## InAs (zinc blende): share of In replaced by Ga required for a given density

At which share of In replaced by Ga does the density of InAs (zinc blende) come to 5.589 g/cm³, within 0.010 g/cm³? This is determined by calculations with r2SCAN+D4 in the unnamed plane-wave code. Runs can only be made at the following settings: 0, 25, 50, 75 and 100 %.

The initial calculation is made at 100 % and returns 5.347 g/cm³.

With 50 %, the next run gives 5.502 g/cm³. This follows from the first run, which used the outermost setting and returned a value that was too low, so only one side of the range was left to search.

The last two runs, joined by a straight line, point to roughly 22 %. Run at 25 %: 5.554 g/cm³.

By a linear estimate the target lies at about 8 %. The nearest setting, 0 %, is run next and gives 5.588 g/cm³.

That meets the target of 5.589 g/cm³ within the set tolerance, so no further runs are needed.

The runs described above are listed below in the order in which they were carried out.

\begin{tabular}{lr}
\hline
share replaced (\%) & density (g/cm³) \\
\hline
100 & 5.347 \\
50 & 5.502 \\
25 & 5.554 \\
0 & 5.588 \\
\hline
\end{tabular}